### Finding the biaxial strain in the (0001) plane that gives Tl2SnAs2S6 (P-3) the wanted minimum direct gap

In this exercise, the biaxial strain in the (0001) plane is varied until the minimum direct gap of Tl2SnAs2S6 (P-3) lies within 0.030 eV of 2.035 eV. The minimum direct gap is calculated with HSE06@PBE in GPAW 26.7.0. Structures were not relaxed with the method used here but earlier, with r2SCAN. Runs can only be set up at the following settings: -2.4, -1.2, 0, +1.2 and +2.4 %.

We start at 0 % and obtain 1.752 eV.

With the result below the target and only one run done, the direction is unclear. A run at -1.2 % gives 1.899 eV.

From a linear estimate based on the last two runs, the target lies near -2.3 %. The closest setting we can use is -2.4 %, giving 2.039 eV.

With this, the result is within the tolerance and we stop after three runs.